At which biaxial strain in the (100) plane does the volume per atom of Sr2TaInO6 (C2/m) reach 13.735 Å³, within 0.030 Å³? To answer this I ran calculations with PBEsol in VASP 6.6.1. Please keep in mind that the runs are restricted to 0, +1, +2 and +3 %.

The starting point was 0 %, where the result was 13.380 Å³. With the result too low, I relied on the fact that stretching a crystal usually gives it more volume. That points towards +1 %, which gave 13.551 Å³. The last two runs, joined by a straight line, suggest about +2.1 %. At +2 %, the nearest setting available, the result was 13.728 Å³. As this is within the tolerance, no further runs were needed. The search took three runs in total.

For completeness, the table below gives every run, in the order in which it was carried out.

```
strain (%)	volume per atom (Å³)
0	13.380
1	13.551
2	13.728
```